The task was to find, among 8 crystals of space group P-4m2 that contain platinum, one whose elastic constant C12 was 173.88 GPa within 2.00 GPa. Candidates were calculated one at a time with SevenNet-l3i5 in SevenNet. Each candidate's formation energy, taken from earlier calculations, is given in the table.

| candidate | formation energy (eV/atom) |
|---|---|
| Fe3Ni3Pt2 | -0.138 |
| MnCoNi3Pt3 | -0.185 |
| FeCoNi3Pt3 | -0.114 |
| Fe3Pd3Pt2 | -0.074 |
| CoNi3PdPt3 | -0.086 |
| NiPt2IrGe2 | -0.315 |
| MnCoPd3Pt3 | -0.177 |
| MnFeNi3Pt3 | -0.161 |

Among crystals of space group P-4m2 that contain platinum, earlier results had shown that the elastic constant C12 was mostly higher where the formation energy was higher. We used this to pick candidates. First, NiPt2IrGe2 was calculated and gave 155.26 GPa. The value fell short of the target, so we moved to a higher formation energy and took MnCoNi3Pt3 (-0.185 eV/atom), which gave 174.26 GPa. With this result the crystal was identified, and the search was complete.